Among 14 crystals that contain germanium, one with a band gap of 6.08 eV, within 0.20 eV, is sought. Candidates are calculated one at a time with mBJ in VASP. The crystal structures come from an earlier relaxation with r2SCAN. The candidates and their known mean atomic mass are as follows:

```
candidate	mean atomic mass (u)
Mg2GeSnP4 (I-4)	45.48
Mg2GeSnO6 (R3)	33.59
Na2GeO3 (Cmc2_1)	27.77
Hf3GeO8 (Pmmm)	61.34
TiGeN2O (Cm)	32.90
BeGeAs2 (I-42d)	57.87
Hf2GeSnO8 (Cmmm)	56.36
Sc2GeTe3Se (Imm2)	89.19
Al2Ge2O7 (C2/c)	28.29
Cd2GePbAs4 (I-4)	100.54
Hf3SiGe2N8 (Pm)	58.63
CaGeH2O4 (I-42d)	22.34
Hf3GeO8 (P-43m)	61.34
ZnAg2GeTe2Se2 (P1)	95.86
```

For crystals that contain germanium, earlier results link a higher mean atomic mass to lower values of band gap in most cases, which guides the choice of candidate.

For Sc2GeTe3Se, the first candidate, the band gap is 0.45 eV.

The value is too low, so CaGeH2O4 is tried next for its lower mean atomic mass of 22.34 u. It gives 6.64 eV.

Linear estimate from the last two results: a mean atomic mass of about 28.39 u. Next is Al2Ge2O7, nearest at 28.29 u, giving 5.74 eV.

Through the last two results, a straight line meets the target near a mean atomic mass of 26.04 u. Na2GeO3, with 27.77 u, is closest of those left and gives 6.01 eV.

After four runs, Na2GeO3 reaches the target with 6.01 eV.